This search determines the share of As replaced by P that brings the lattice parameter a of B2SbAs (P-4m2) to 3.536 Å, within 0.005 Å. Calculations use PBEsol and are performed in VASP. Runs are available only at the following settings: 0, 25, 50, 75 and 100 %.

The first run is made at 25 % and gives 3.511 Å. Result too low. To establish the direction, the next run is at 50 %: 3.485 Å. A straight line through the two most recent results crosses the target at approximately 1 %. Calculated at 0 %: 3.537 Å. This meets the target within the tolerance, which concludes the search.